**The formation energy of crystals of space group C2/m that contain fluorine: a targeted search**

This page records a search among 8 crystals of space group C2/m that contain fluorine for a formation energy of -2.1995 eV/atom (tolerance 0.0300 eV/atom). Each candidate was calculated individually with PBE as implemented in the unnamed plane-wave code. The following table lists the mean nearest-neighbour distance of each candidate, taken from earlier calculations.

```
candidate,mean nearest-neighbour distance (Å)
Na2FeCoF6,2.118
K2CuF4,2.206
K2MgMnF6,2.203
Na2MnFeF6,2.148
MnAl2FeF10,1.842
K2MgFeF6,2.188
K2AgF4,2.341
K2AuF4,2.350
```

In earlier results for crystals of space group C2/m that contain fluorine, crystals with a larger mean nearest-neighbour distance have mostly shown a higher formation energy. This observation is used to choose among the candidates.

The search begins with Na2MnFeF6, which gives -2.3596 eV/atom. The value lies below the target. K2CuF4, whose mean nearest-neighbour distance is larger at 2.206 Å, is therefore calculated next and gives -2.2134 eV/atom. Since the value is within the tolerance, this crystal is identified as the one sought, and no further candidates need to be examined.